What thickness of a film with (010) faces brings the mean nearest-neighbour distance of PbO2 (Pbcn) to 2.117 Å? We accept anything within 0.001 Å and find it with r2SCAN calculations in the unnamed plane-wave code. The list of possible settings is short: 5.9, 8.9, 11.9 and 14.8 Å. Nothing outside that list can be run.

At 5.9 Å, our first calculation comes out at 2.104 Å. Starting at the edge of the available settings gave a value below what we want. Nothing lies past that edge, so the search can only continue inward, with 11.9 Å. That run gives 2.117 Å. This is close enough to 2.117 Å, and we can stop after two runs.